Finding the pressure that gives La2SO2 (P-3m1) a target band gap

This workflow looks for the pressure that brings the band gap of La2SO2 (P-3m1) to 3.925 eV, with a tolerance of 0.007 eV. The calculations use mBJ in VASP. The crystal structures used here were relaxed beforehand with PBEsol. Only the settings 0, 2, 4, 6 and 8 GPa can be computed.

The search starts at 2 GPa, where the result is 3.971 eV. The value is too high. Since one run alone does not tell which direction lowers it, a second run follows at 0 GPa, giving 3.924 eV. This value matches 3.925 eV within the tolerance, which ends the search. If the results are interpolated, the setting for exactly 3.925 eV comes out at about 0.04 GPa.